We want a crystal with a band gap of 2.5 eV, to within 0.2 eV, from a list of 14 crystals of four elements. The calculations, with PBE0 in VASP 6.6.1, go one candidate at a time. These calculations start from structures that had already been relaxed, using LDA rather than the method applied here.

Each candidate comes with a known mean atomic mass, as listed here.

```
candidate,mean atomic mass (u)
VCd2AsO7 (C2/m),42.1
BaCuSeF (P4/nmm),74.7
ZrTiPb2O6 (Amm2),64.9
ZnCdSeS (P3m1),72.2
BaCuSF (P4/nmm),63.0
Ba2HfTiO6 (Pmm2),59.7
AlGa2InO6 (R3),37.7
Bi2Sb2Te5Se (P1),137.8
Mg2SiGeN4 (Pc),25.7
GaInAg2Te4 (Fmm2),113.8
ZrTiMn2O6 (R3),34.5
TiMn2SnO6 (R3),37.2
HfTi2Pb3O9 (Cmmm),69.3
AlGa2In3N6 (P31m),49.6
```

The choice of candidates is guided by what earlier results show for crystals of four elements: a higher mean atomic mass usually comes with a smaller band gap.

The calculation for Ba2HfTiO6, the first candidate, gives 4.6 eV.

The result is above the target. Turning to a crystal with a higher mean atomic mass, we pick GaInAg2Te4 (113.8 u) and get 1.3 eV.

This is too low, so the next candidate should have a lower mean atomic mass: ZnCdSeS, with 72.2 u. It gives 2.5 eV.

This result is within the tolerance, and so this crystal is the answer to the search.